The aim is to find, among 14 crystals that contain sulfur, a crystal whose minimum direct gap comes to 1.84 eV within 0.09 eV. The minimum direct gap of one candidate at a time is calculated with MS2 in GPAW 26.7.0. The geometries come from an earlier relaxation with PBEsol and were kept as they were for the present calculations.

Before any calculation of the target property, the mean atomic mass of every candidate was already available, as listed below.

| candidate | mean atomic mass (u) |
|---|---|
| LaSc2S4I (P4/mmm) | 60 |
| AlCo3SnS2 (R-3m) | 55 |
| TaAu3S4 (P-43m) | 113 |
| KYS2 (R-3m) | 48 |
| GaCo3SnS2 (R-3m) | 61 |
| Zn2SeS (P-4m2) | 60 |
| Ge3TeSeS (P3m1) | 76 |
| GaCu2BS4 (I-4) | 42 |
| MgScS2I (I-4m2) | 52 |
| AlGaS3 (Cm) | 39 |
| Pb3TeSeS (P3m1) | 143 |
| FeS2 (Pnnm) | 40 |
| In2Cu2SeS3 (C2) | 66 |
| NbCu3S4 (P-43m) | 51 |

Since earlier results for crystals that contain sulfur show that those with a higher mean atomic mass mostly have a smaller minimum direct gap, the mean atomic mass served as a guide in choosing the next candidate.

The search begins with Ge3TeSeS, and the calculation gives 0.38 eV. Being below the target, this calls for a lower mean atomic mass. The next candidate is therefore AlGaS3, whose mean atomic mass of 39 u leads to 1.83 eV. That result matches the target of 1.84 eV, so this crystal is the one that was sought.